Screening crystals of space group P-6m2 for a set value of maximum zone-centre phonon frequency without LO shift

Goal: find which of 10 crystals of space group P-6m2 has a maximum zone-centre phonon frequency without LO shift of 385.88 cm⁻¹, within 9.00 cm⁻¹. Candidates are calculated one at a time with PBE+D3(BJ) in VASP. Earlier calculations give the following volume per atom for the candidates:

| candidate | volume per atom (Å³) |
|---|---|
| ScNbTe4 | 26.944 |
| MoSeS | 18.444 |
| LiGaSe2 | 23.975 |
| MoSnSe4 | 22.170 |
| B4PN3 | 10.693 |
| NbSbS4 | 20.159 |
| NbSnS4 | 20.007 |
| NbReS4 | 17.775 |
| InTe | 35.190 |
| TaSnS4 | 20.297 |

Earlier results show that for crystals of space group P-6m2 the volume per atom and the maximum zone-centre phonon frequency without LO shift mostly move in opposite directions: a larger volume per atom, a lower maximum zone-centre phonon frequency without LO shift. The choice follows this rule.

MoSnSe4 comes first and gives 314.77 cm⁻¹. Too low. We move to a smaller volume per atom and take TaSnS4 (20.297 Å³), which gives 382.23 cm⁻¹. This crystal fits the target within tolerance, so the search stops here.